Screening crystals of space group R3m by density of states near the Fermi level

We searched 9 crystals of space group R3m for a density of states near the Fermi level of 0.27 states/eV per atom (tolerance 0.01 states/eV per atom), calculating one candidate after another with PBE in ABINIT 10.8.3. The geometries used here come from an earlier relaxation with PBEsol.

For all candidates the mean atomic mass is already available:

```
candidate  mean atomic mass (u)
HfTiCN                     63.1
GeSnCS                     58.9
Ti2Mo2C3                   46.2
TaNbCN                     75.0
HfTaCN                     96.4
WMoN                       97.9
AuSbTe2                   143.5
W2Si3C5                    51.2
TaSi4C5                    35.3
```

Going by earlier results for crystals of space group R3m, candidates with a higher mean atomic mass should mostly have a higher density of states near the Fermi level, so the choice is made on that basis. Starting with TaSi4C5, we obtain 0.24 states/eV per atom. Below the target, hence a higher mean atomic mass: W2Si3C5, with 51.2 u, gives 0.28 states/eV per atom. This meets the target of 0.27 states/eV per atom, so it is the crystal in question.